# Search over strain along [100] under uniaxial stress for a target density of CoB (Pnma)

The density of CoB (Pnma) was to be brought to 7.676 g/cm³, within 0.004 g/cm³, by choice of the strain along [100] under uniaxial stress. The runs used PBEsol in VASP 6.6.1. Only the settings -1, 0, +1 and +2 % were available for the runs.

A first run at -1 % gave 7.732 g/cm³. The result up to this point was too high, and stretching a crystal usually lowers its density. The search therefore went on with 0 %, which gave 7.702 g/cm³. A straight line through the last two runs reached the target at about +0.9 %. The nearest setting available, +1 %, gave 7.674 g/cm³. This was close enough to 7.676 g/cm³, and the search was closed after three runs.